At which biaxial strain in the (100) plane does the in-plane stress of Al2Ga6P7N (Pm) reach 2.32 GPa, within 0.30 GPa? I answered this with MACE-MPA-0+D3(BJ) calculations in MACE. The only settings available for runs are -1.6, -0.8, +0.8 and +1.6 %.

Starting at -0.8 %, I get -1.31 GPa. The result so far is too low. Since more stretching needs more tensile stress, I moved to +1.6 %, which gives 2.53 GPa. This lies within the tolerance, which ends the search after two runs. If I interpolate between runs, the setting for exactly 2.32 GPa is about +1.469 %.